# Identifying a crystal with a prescribed elastic constant C13 among crystals that contain calcium

We searched among 13 crystals that contain calcium for one with an elastic constant C13 of 37.80 GPa, within 4.00 GPa, calculating the elastic constant C13 with MACE-MPA-0 in MACE 0.3.16 for one candidate at a time.

Earlier calculations provide the volume per atom for each candidate, and these values are collected in the following table.

| candidate | structure | volume per atom (Å³) |
|---|---|---|
| CaTiSeO2 | P3m1 | 15.2 |
| CaSnSe2 | R-3m | 27.9 |
| BaCaO2 | P-6m2 | 17.8 |
| Ca2HgB2O6 | R-3m | 13.0 |
| Ca2TaAlO6 | P4/mmm | 11.9 |
| CaZnO2 | P-6m2 | 14.3 |
| CaBi2O6 | P4_2/mnm | 14.9 |
| CaGdCuO4 | I4mm | 12.2 |
| Ca4SnAs | I4mm | 30.3 |
| CaRu2PbO6 | P4/mmm | 12.5 |
| CaEuTi2O6 | P4/mmm | 12.0 |
| CaMgSi2O6 | R-3 | 11.5 |
| CaC2 | I4/mmm | 16.4 |

For crystals that contain calcium, a larger volume per atom has mostly been found alongside a lower elastic constant C13 in earlier results, which informed the order in which candidates were examined.

The first candidate, Ca2HgB2O6, gives an elastic constant C13 of 45.69 GPa.

The value exceeds the target, and we therefore selected CaZnO2, whose volume per atom of 14.3 Å³ is larger. Its calculation gives 62.46 GPa.

Contrary to the rule of thumb, the result for CaZnO2 moved away from the target, indicating that the volume per atom is not the sole factor, and the search continued with the remaining candidates. As the value lies above the target, the search continued with BaCaO2, which has a larger volume per atom of 17.8 Å³ and gives 34.72 GPa.

This crystal is therefore the one sought, and the search ended after three runs.